## Step by step: matching a target mean nearest-neighbour distance among crystals that contain oxygen

Our goal is a crystal with a mean nearest-neighbour distance of 2.105 Å, within 0.020 Å, chosen from 14 crystals that contain oxygen. The calculations use SevenNet-0 in SevenNet, and we run them for one candidate at a time. We already know the mean atomic mass of every candidate. It is shown in the table below.

| candidate | structure | mean atomic mass (u) |
|---|---|---|
| HfZnO3 | R-3 | 58.37 |
| NbRuO4 | P2_1/c | 43.00 |
| Al2SiO5 | Cmcm | 20.26 |
| ZrSiGe2O8 | Pmmm | 32.71 |
| GdGaO3 | R-3c | 54.99 |
| Eu2SeO | R-3m | 99.72 |
| LiGeBO4 | I-4 | 22.05 |
| Sr2MgGe2O7 | P-42_1m | 38.07 |
| TiGeN2O | Cc | 32.90 |
| CaIrO3 | Cmcm | 56.06 |
| LaGdO3 | P3m1 | 68.83 |
| KScSn2O6 | Pmm2 | 41.75 |
| TiSn3O6 | P4/mmm | 50.00 |
| Mg2ZnCdSn4O12 | Pm | 44.66 |

Let us use what is already known about crystals that contain oxygen. For these crystals, earlier results show that a higher mean atomic mass mostly comes with a larger mean nearest-neighbour distance, and this helps us decide which candidate to try.

Our first choice is TiGeN2O, and the calculation gives 1.811 Å.

Too low, so next comes CaIrO3 with a higher mean atomic mass of 56.06 u, giving 2.094 Å.

This lies close enough to 2.105 Å, so the search ends with this crystal after two runs.